The goal is the isotropic strain at which ZnSiP2 (chalcopyrite) has an energy above the undeformed crystal of 11 meV/atom, to within 2 meV/atom. Runs use LDA in the unnamed plane-wave code. Runs are restricted to +0.75, +1.5, +2.25 and +3 %, and no other settings can be requested.

The search begins at +0.75 %, with a result of 3 meV/atom.

The current result is too low, and the energy rises as the crystal is deformed further. The search therefore moves to +1.5 % and obtains 11 meV/atom. That is close enough to the target of 11 meV/atom, and no further runs are needed.